# Selection of a crystal by band gap from crystals that contain gallium

A band gap of 1.03 eV, to within 0.06 eV, is the aim of a search among 8 crystals that contain gallium. Candidates are calculated one at a time with r2SCANh in the unnamed plane-wave code. All calculations were performed on structures relaxed with r2SCAN. Known values of the mean atomic mass are given for all candidates in the following table.

| candidate | structure | mean atomic mass (u) |
|---|---|---|
| GaAs | Pa-3 | 72.3 |
| Ga5InAs6 | P3m1 | 76.1 |
| Ga2In3P5 | Imm2 | 63.9 |
| Ga2In3As5 | Imm2 | 85.9 |
| GaCuO2 | R-3m | 41.3 |
| Ga2In3N5 | Imm2 | 55.4 |
| YGa4N5 | C2/m | 43.8 |
| Ga5InN6 | P3m1 | 45.6 |

Earlier results for crystals that contain gallium indicate that a higher mean atomic mass mostly comes with a smaller band gap, and the candidates are chosen with this in mind. As the first candidate, GaAs is calculated, and its band gap comes out as 0.16 eV. Too low a value is obtained, so the search moves to a lower mean atomic mass. For Ga2In3N5, with 55.4 u, the result is 1.06 eV. The target is met by this crystal, so no further candidates are examined.